Of 11 crystals that contain aluminium, one with a net spin moment per atom of 2.437 μB, within 0.020 μB, is sought. Each candidate is calculated in turn with PBE+U in VASP. The volume per atom of each candidate is known from earlier calculations:

\begin{tabular}{lrr}
\hline
candidate & structure & volume per atom (Å³) \\
\hline
Mn3Al2O6 & Cm & 11.54 \\
GdAlAu & Pnma & 21.53 \\
Al2Co2Bi2O9 & Pbam & 12.16 \\
Ca2AlNiO5 & Ima2 & 11.96 \\
MnAl4FeO8 & I-4m2 & 10.11 \\
Al3FeCo2O8 & R-3m & 10.08 \\
AlFe2F9 & P-3m1 & 13.84 \\
CsMnAlO4 & Imm2 & 18.69 \\
MnAl2Fe2O7 & Cc & 13.18 \\
GdAl10Cu2 & Cmcm & 16.73 \\
Ba2MnAlO5 & Imma & 14.81 \\
\hline
\end{tabular}

Among crystals that contain aluminium, a larger volume per atom has mostly gone with a larger net spin moment per atom in earlier results. The choice of candidate follows this trend.

First candidate: MnAl4FeO8, with a net spin moment per atom of 0.071 μB. Below the target, so the choice moves to a larger volume per atom. GdAlAu (21.53 Å³) gives 2.441 μB. The target is 2.437 μB, and this crystal meets it. Total: two runs.